Task: find the pressure at which TaPtS4 (P2/m) has a lattice parameter c of 5.9710 Å (tolerance 0.0020 Å). Calculations are run with PBE+D3(BJ) in VASP. Calculations can be carried out at 0, 0.5, 1 and 1.5 GPa and at no other settings.

At 1 GPa, 5.9483 Å is obtained. Because pressure usually shortens the lattice parameters, and the value obtained so far is too low, the search was moved to 0 GPa. This run gave 5.9708 Å. This is within the tolerance, and the search ends.